Screening crystals of space group C2 for a target band gap

We sought, among 13 crystals of space group C2, a crystal with a band gap of 6.12 eV to within 0.20 eV. Candidates were calculated one after another with HSE06@PBE using GPAW. All structures used here were relaxed beforehand with r2SCAN.

The candidates and their previously known mean atomic mass are as follows.

```
candidate      mean atomic mass (u)
Ge3Sn3N8                       49.0
SiGe3O8                        31.2
Si4Se7S                        58.1
Si2SnO6                        30.1
B3AsO6                         20.3
ZrGeSn2Se4S4                   70.4
Rb3NaH4                        35.4
AlInCdTe2S2                    81.9
Zn2Ge2AsP3                     55.5
MgCdSi4Sn2O12                  33.9
Lu4SO5                         81.2
Hf3Ge3N8                       61.8
GeC3O8                         19.7
```

The choice of candidates was guided by earlier results for crystals of space group C2, in which a higher mean atomic mass mostly goes with a smaller band gap.

The first candidate, Ge3Sn3N8, gives a band gap of 1.81 eV.

The value lies below the target. The next candidate, GeC3O8, has a lower mean atomic mass of 19.7 u and gives 6.50 eV.

Linear estimation from the two most recent results points to a mean atomic mass of about 22.1 u. Among the remaining crystals, B3AsO6, with 20.3 u, is closest and gave 6.20 eV.

With the tolerance met, this crystal is identified as the one sought.